Finding the pressure that gives GeSe (rock salt) a chosen volume per atom

Calculations with MACE-MPA-0 in MACE 0.3.16 seek the pressure at which the volume per atom of GeSe (rock salt) equals 21.714 Å³, within 0.090 Å³. Runs can be made at 0, 1.5, 3, 4.5 and 6 GPa only.

The first run, at 0 GPa, gives 22.689 Å³. The result so far was too high. Since pressure lowers the volume per atom, the next run used 1.5 GPa. It gave 22.169 Å³. By a linear estimate, the target lies at about 2.8 GPa. The run is made at 3 GPa, the nearest possible setting. It yields 21.695 Å³. This is within the tolerance, and the search ended.